Biaxial strain in the (0001) plane as a control on the mean nearest-neighbour distance of WN (WC type)

Using PBE in GPAW 26.7.0, we look for the biaxial strain in the (0001) plane that brings the mean nearest-neighbour distance of WN (WC type) to 2.195 Å, allowing a tolerance of 0.001 Å. It should be kept in mind that the calculations were restricted to -1.2, 0, +1.2 and +2.4 %.

A first calculation at 0 % gives a value of 2.200 Å.

The current value is too high, and the physics offers a clear guide here: stretching a crystal usually moves its atoms apart. Following this, the search turns to -1.2 %, where the value is 2.195 Å.

That result is close enough to the target, so no further runs are needed. In total the search took two runs.